The target is a minimum direct gap of 1.54 eV, within 0.09 eV, and the candidates are 10 crystals that contain lithium. Calculations with PW91 in VASP are run for one of them at a time. The geometry of each crystal comes from an earlier relaxation with PBEsol. Each candidate's mean atomic mass is known in advance. Here they are.

```
candidate            mean atomic mass (u)
LiC (Immm)                              9
LiAlBr4 (Cmmm)                         59
KLiBi2O6 (R3)                          56
K2LiInCl6 (P4/mmm)                     41
Rb2LiInCl6 (P4/mmm)                    51
Li2TaNbO6 (R-3)                        38
LiTaS3 (Amm2)                          57
LiTaO3 (Cmcm)                          47
Cs2LiInCl6 (P4/mmm)                    60
LiInTl2Cl6 (P4/mmm)                    74
```

We are guided by earlier results for crystals that contain lithium, in which those with a higher mean atomic mass mostly show a smaller minimum direct gap.

The first candidate is Cs2LiInCl6, and its minimum direct gap comes out as 1.31 eV. The value falls short, so we go to KLiBi2O6, whose mean atomic mass of 56 u is lower. We obtain 0.36 eV. KLiBi2O6 did not behave as the rule of thumb predicts, since its result moved away from the target. So the mean atomic mass is not everything, and we continue. Since the value is too low, we pick a candidate with a lower mean atomic mass. That is K2LiInCl6, at 41 u, which yields 1.72 eV. A straight line through the last two results puts the target at a mean atomic mass of about 43 u. Of the remaining candidates, LiTaO3 comes nearest (47 u), and it gives 3.80 eV. The result for LiTaO3 went against the rule of thumb, away from the target. This shows the mean atomic mass is not the whole story, and the search continues. We are above the target, so we move to a higher mean atomic mass and take Rb2LiInCl6 (51 u). The result is 1.48 eV. This is the crystal we were looking for, and the search ends here.